**Searching crystals of four elements for a chosen effective electron mass**

We have 13 crystals of four elements and want one with an effective electron mass of 0.526 mₑ, within 0.040 mₑ. The effective electron mass is calculated for one candidate at a time, with PBEsol using the unnamed code. We begin with what is already known. Earlier calculations provide the band gap for every candidate, and these values are collected here.

| candidate | band gap (eV) |
|---|---|
| La2ScInO6 (R-3) | 4.32 |
| HfSi2SnO8 (P3m1) | 3.08 |
| ScAl2InO6 (P2_1/c) | 2.56 |
| SrCd2AsP (P4mm) | 0.66 |
| K4IBr2Cl (I4/mmm) | 3.82 |
| KNaNb2O6 (R3m) | 2.22 |
| Na4Mg4Sb3P (Cm) | 0.42 |
| LaYAl2O6 (I-42m) | 3.62 |
| Ti2GeSnO8 (Pmmm) | 1.37 |
| AlGa4InAs6 (R3) | 0.31 |
| LiCuIBr (P3m1) | 1.72 |
| Zn2AlAuTe4 (I-42m) | 0.74 |
| Cd5TeSe2S2 (I-4m2) | 0.42 |

Since earlier results for crystals of four elements show that a larger band gap mostly goes with a larger effective electron mass, we can use the band gap to guide the choice. For the first candidate, Cd5TeSe2S2, the effective electron mass is 0.060 mₑ. That is too low, so the next candidate should have a larger band gap: Ti2GeSnO8, at 1.37 eV. It gives 0.522 mₑ. That is close enough to 0.526 mₑ, and the search ends with this crystal.